For AlAs (zinc blende), the biaxial strain in the (111) plane giving a mean nearest-neighbour distance of 2.4740 Å, with a tolerance of 0.0004 Å, was searched for. The calculations were carried out at the WC level using SIESTA. Runs are available at -1, 0, +1 and +2 % only.

Initially, 0 % was used, and 2.4731 Å was obtained.

A value that is too low has been obtained up to this point. Since stretching a crystal usually moves its atoms apart, the setting +1 % is selected next, and the result is 2.4751 Å.

No setting is found that meets the tolerance. The results for the neighbouring settings 0 % and +1 % enclose the target of 2.4740 Å without reaching it closely enough. The best result, 2.4731 Å, is recorded for 0 %. Linear interpolation gives about +0.5 % as the point where the target would be met.